### Finding the biaxial strain in the (001) plane that gives ZnCd2HgS4 (Pm) the wanted volume per atom

At which biaxial strain in the (001) plane does the volume per atom of ZnCd2HgS4 (Pm) reach 23.281 Å³, within 0.060 Å³? We answer this with calculations using SevenNet-l3i5+D3(BJ) in SevenNet. The available settings are -3, -1.5, 0, +1.5 and +3 %, and runs can only be done at these values.

At -1.5 %, the first calculation gives 23.609 Å³.

So far the value is too high. Here some physics helps: stretching a crystal usually gives it more volume. Following that, we try -3 % and get 23.297 Å³.

With 23.297 Å³ at -3 %, we have reached the target of 23.281 Å³, after two runs.